## Finding the biaxial strain in the (001) plane that sets the mean nearest-neighbour distance of GaInO3 (C2/m)

At what biaxial strain in the (001) plane does the mean nearest-neighbour distance of GaInO3 (C2/m) reach 1.8998 Å, to within 0.0005 Å? We answer this with calculations using PET-OMAD-S in UPET 0.3.1. The calculations can be carried out only at the following settings: -1.6, -0.8, 0, +0.8 and +1.6 %.

The opening run is made at 0 %, and it returns 1.9038 Å. As the current value is too high and stretching a crystal usually moves its atoms apart, the search moves to -1.6 %. This gives 1.8982 Å.

A straight line through the last two runs reaches the target at about -1.14 %. The nearest available setting is -0.8 %, which gives 1.9007 Å. The search therefore ends without a setting that satisfies the tolerance. Settings -1.6 % and -0.8 % are neighbours and their results bracket 1.8998 Å, yet both miss it by too much. The best we can offer is -0.8 %, with 1.9007 Å, and a linear estimate puts the target at about -1.09 %.

All of the calculations discussed so far are summarised below, in the order in which they were made.

```
strain (%)  mean nearest-neighbour distance (Å)
0                                        1.9038
-1.6                                     1.8982
-0.8                                     1.9007
```